Using Quantum ESPRESSO 7.5 with PBEsol, we change the thickness of a film with (110) faces for Mg4ZnO5 (I4/m) until its minimum direct gap lies within 0.04 eV of 2.81 eV. No setting other than 4.7, 9.4, 14.2 and 18.9 Å can be run.

We start at 14.2 Å and obtain 2.89 eV.

Since one run cannot tell which way lowers the value, the next run is at 9.4 Å, giving 2.80 eV. That meets the target 2.81 eV within the tolerance. Search complete after two runs.